Target surface energy of ZrNiSi2 (Pmn2_1): scan in thickness of a film with (100) faces

This section finds the thickness of a film with (100) faces giving ZrNiSi2 (Pmn2_1) a surface energy of 1.356 J/m², within 0.004 J/m², using PBE calculations in CP2K 2026.2. Calculations are available only at 3.9, 5.8, 7.7 and 9.7 Å.

The first run, at 3.9 Å, gives 1.495 J/m². 7.7 Å is run second. The first run used an extreme setting and gave too high a value, which leaves only settings on one side. The value for 7.7 Å is 1.370 J/m². The previous step was too small. Going further, to 9.7 Å, gives 1.359 J/m². The result matches 1.356 J/m² within the tolerance. The search ends after three runs.